Searching crystals of space group Imm2 that contain sulfur for a wanted volume per atom

Suppose we want a crystal with a volume per atom of 26.15 Å³, give or take 0.30 Å³, among 11 crystals of space group Imm2 that contain sulfur. We calculate the volume per atom of the candidates one by one with PET-OMat-S, using UPET.

Here are the candidates with their mean atomic mass, which is known in advance.

```
candidate,mean atomic mass (u)
Cd2HgSe2S,103
ReMoTe2S2,100
Mn2HgS3,68
ZnCd4Se2S3,77
Sn2SeS3,69
Zn7SeS6,52
Cd4HgS5,81
InBiTeS2,103
Mg5TeSe3S,52
Sb2As2Te4SeS,101
MgZn4S5,45
```

A useful guide here comes from earlier results for crystals of space group Imm2 that contain sulfur. In these, a higher mean atomic mass is mostly found together with a larger volume per atom, and we chose candidates accordingly.

We begin the search with MgZn4S5 and obtain a volume per atom of 20.77 Å³. We need to bring the value up, so the next crystal should have a higher mean atomic mass. We pick Sn2SeS3 (69 u) and get 25.15 Å³. From a linear estimate based on the last two results, a mean atomic mass of about 74 u should reach the target. The best match left is ZnCd4Se2S3, at 77 u, which gives 26.21 Å³. This is the crystal we were looking for, so the search ends here after three runs.